The question is which of 11 crystals of space group Imma reaches a band gap of 1.35 eV within 0.10 eV. Each candidate gets its own PBEsol calculation in the unnamed code.

Below is the mean nearest-neighbour distance of each candidate, taken from earlier calculations.

| candidate | mean nearest-neighbour distance (Å) |
|---|---|
| TbAl4 | 2.76 |
| LiWSbO6 | 1.98 |
| Na2GaNiF7 | 1.99 |
| SnSeS | 2.62 |
| GeSnTe2 | 3.02 |
| InRuPb | 2.78 |
| LaGaO3 | 2.05 |
| Ca3SiSe | 2.82 |
| WMoSi4 | 2.59 |
| VS2 | 2.20 |
| Ca2SnO4 | 2.13 |

The choice is guided by earlier results for crystals of space group Imma, where a larger mean nearest-neighbour distance has mostly come with a smaller band gap. My first calculation is for LiWSbO6. The result is 2.83 eV. That is too high, so I take a crystal with a larger mean nearest-neighbour distance: WMoSi4, with 2.59 Å. It gives 0.00 eV. Drawing a straight line through the two most recent results, the target corresponds to a mean nearest-neighbour distance of roughly 2.30 Å. Of the candidates left, VS2 (2.20 Å) is nearest, and its result is 0.00 eV. Too low, so I move to a smaller mean nearest-neighbour distance and pick Na2GaNiF7 (1.99 Å). The result is 1.31 eV. That matches the target of 1.35 eV, so the search ends here after four runs.